In this example, the question is at which uniaxial strain along z the energy above the undeformed crystal of WC (P-6m2) reaches 27 meV/atom, within 1 meV/atom. To answer it, we run calculations with r2SCAN in the unnamed plane-wave code. Keep in mind that runs can only be done at the following settings: +0.5, +1, +1.5, +2, +2.5 and +3 %.

Starting at +2 %, the result is 12 meV/atom. So far the value is too low. Since the energy rises as the crystal is deformed further, the next setting should lie on the side this points to, so we try +3 %. It gives 27 meV/atom. Here the result matches the target of 27 meV/atom within the tolerance, and the search ends.